The study seeks the biaxial strain in the (0001) plane at which NbVN2 (P3m1) has an in-plane stress of -6.77 GPa, within 0.60 GPa. We run PET-OMAD-S in UPET to find it. Runs are available at -1, -0.5, +0.5 and +1 % and at no other setting.

We start at +0.5 % and obtain 3.03 GPa.

With the value too high, the study turns to the side that the physics favours, because more stretching needs more tensile stress. It runs -1 % and obtains -6.43 GPa. That meets the target of -6.77 GPa within the tolerance, and the search stops after two runs.